We searched 11 crystals of space group Cm that contain phosphorus for a band gap of 1.44 eV within 0.05 eV, calculating one candidate at a time with G0W0@PBE in VASP 6.6.1. Relaxation of the structures was done earlier with PBEsol. Each candidate with its known mean atomic mass:

```
candidate     mean atomic mass (u)
AlGaIn2P4                       56
AlGaSbP                         62
AlSbP2                          53
AlGa2SbP2                       58
Sc2AlGa3P3N3                    38
Al4SbAsP2                       46
B2PN                            17
B4PN3                           15
AlGa3AsP3                       50
Ga3InP4                         56
Al3Ga3As2P4                     47
```

Following earlier results for crystals of space group Cm that contain phosphorus, in which a higher mean atomic mass mostly came with a smaller band gap, the choice is made accordingly.

1. Starting with AlSbP2, the band gap comes out as 0.72 eV.
2. Too low. Next is Sc2AlGa3P3N3, with the lower mean atomic mass of 38 u, giving 2.29 eV.
3. From a straight line through the last two points, the mean atomic mass should be near 46 u. We choose Al4SbAsP2, with 46 u, and obtain 1.46 eV.

This lies close enough to the target of 1.44 eV, which makes this crystal the answer.